**Finding the biaxial strain in the (001) plane at which CaMgSi2O6 (C2/c) reaches a target density**

The aim is the biaxial strain in the (001) plane at which CaMgSi2O6 (C2/c) has a density of 3.29 g/cm³, to within 0.01 g/cm³. Calculations use rigid-ion Morse in LAMMPS 22 Jul 2025. Only the settings -2, -1, 0, +1 and +2 % are available for calculation, and no values in between can be run.

At +2 %, the first calculation gives 3.09 g/cm³.
It is known that stretching a crystal usually lowers its density. Because the current value is too low, the next run used 0 % and obtained 3.19 g/cm³.
A straight line through the last two runs reaches the target at about −2.0 %. The nearest available setting, −2 %, gives 3.29 g/cm³.
Since the result is within the tolerance, the search ends.